At which biaxial strain in the (001) plane does the strain normal to the plane of CaSn3 (Cu3Au type) come to 1.27 %, within 0.10 %? We find out with r2SCAN in VASP. Our data set gives results at -1.5, -0.75, +0.75 and +1.5 % only.

The first run, at +1.5 %, gives -1.37 %. Here a crystal that is stretched in a plane usually gets thinner across it. Our result is too low, so -0.75 % is the sensible next step. It yields 0.61 %. Fit a straight line to the last two points. It predicts the target at about -1.50 %. At -1.5 %, the nearest setting, we obtain 1.29 %. We are within the tolerance now, and the search stops after three runs.